The question is at which strain along [010] under uniaxial stress the density of PtIrSiGe (Pmn2_1) reaches 13.474 g/cm³, within 0.009 g/cm³. We answer it with PBEsol calculations in VASP. Only -2, -1, 0, +1 and +2 % are possible settings for a run here.

The first calculation is at 0 %, and it gives 13.431 g/cm³. The current value is too low, and stretching a crystal usually lowers its density. So the next run uses −2 %. The result is 13.530 g/cm³. Drawing a line through the last two points puts the target near −0.9 %. We take −1 %, the closest option, and get 13.479 g/cm³. That is inside the tolerance. No further runs are needed.

Laid out in one table, in the order they were done, the runs look like this:

| strain (%) | density (g/cm³) |
|---|---|
| 0 | 13.431 |
| −2 | 13.530 |
| −1 | 13.479 |